## Finding the biaxial strain in the (0001) plane that gives WS2 (P6_3/mmc) its target volume per atom

The question for WS2 (P6_3/mmc) is at which biaxial strain in the (0001) plane its volume per atom reaches 17.9 Å³, within 0.1 Å³. We answer it with GFN1-xTB calculations in tblite 0.8.0. The choice is restricted to the settings we can actually run, which are -1.5, 0, +1.5 and +3 %.

At 0 %, the first result is 17.1 Å³.

So far the result is too low. We know that stretching a crystal usually gives it more volume, so that points to +3 % as the next setting. It gives 17.9 Å³. The search ends here, since this is within the tolerance. Total: two runs.